**Crystals that contain zirconium screened by longitudinal speed of sound**

The question is which of 8 crystals that contain zirconium reaches a longitudinal speed of sound of 6.359 km/s to within 0.080 km/s. Candidates are calculated one after another with r2SCAN+D3(BJ)-ATM in the unnamed plane-wave code. The candidates with their known mean atomic mass are as follows.

| candidate | structure | mean atomic mass (u) |
|---|---|---|
| ZrHf3N4 | Cmmm | 85.3 |
| ZrHfO4 | Pmmn | 55.6 |
| Zr3TaC4 | Pm-3m | 62.8 |
| ZrTaC2 | P4/mmm | 74.0 |
| ZrTa3C4 | Pm-3m | 85.3 |
| ZrSi3O8 | P2/m | 25.3 |
| ZrC | rock salt | 51.6 |
| ZrHfO4 | Cmmm | 55.6 |

Earlier results for crystals that contain zirconium show that those with a higher mean atomic mass mostly have a lower longitudinal speed of sound. This guides the choice of candidates. The calculation of ZrTaC2, as first candidate, yields 7.414 km/s. This is too high, so a crystal with a higher mean atomic mass is taken next: ZrHf3N4, with 85.3 u. It gives 6.408 km/s. That identifies the crystal in question, and the search stops here.